Goal of this workflow: among 13 crystals of two elements, find one whose elastic constant C11 is within 20.00 GPa of 500.85 GPa. The candidates are calculated one at a time in VASP at the r2SCAN level.

From earlier calculations, the volume per atom of every candidate is already known:

```
candidate     structure  volume per atom (Å³)
LaAg3             Fm-3m                  22.7
CuO            P4_2/mmc                  10.8
PtAs2              Pa-3                  18.1
HgTe             P3_121                  32.7
TiAl3        Cu3Au type                  15.5
TiOs          CsCl type                  14.7
Rb2O       antifluorite                  25.7
ScB2             P6/mmm                  10.1
Si2Pb              P3m1                  25.8
CaO           rock salt                  13.9
TiAu          CsCl type                  17.3
SiSn           wurtzite                  27.2
MnIn2            P4/mmm                  22.8
```

The search draws on a trend seen in earlier results for crystals of two elements: a larger volume per atom mostly comes with a lower elastic constant C11.

First up is SiSn. The calculation gives an elastic constant C11 of 127.06 GPa. We need to go up, so we try CuO, whose volume per atom of 10.8 Å³ is smaller. The calculation gives 226.39 GPa. Below target. Going to a smaller volume per atom, we calculate ScB2 (10.1 Å³) and get 510.59 GPa. This is the crystal we were looking for, and the search ends here.